This search looks for the strain along [111] under uniaxial stress at which the density of TiNiGe (half-Heusler) comes to 6.978 g/cm³, to within 0.004 g/cm³. LDA calculations, run in GPAW 26.7.0. The available settings are 0, +0.8, +1.6 and +2.4 %, and no others can be run.

Run 1: 0 %, result 7.009 g/cm³.

Current result: too high. Because stretching a crystal usually lowers its density, +0.8 % is the setting to try next. The run gives 6.981 g/cm³. The target is met within tolerance after two runs. No further runs.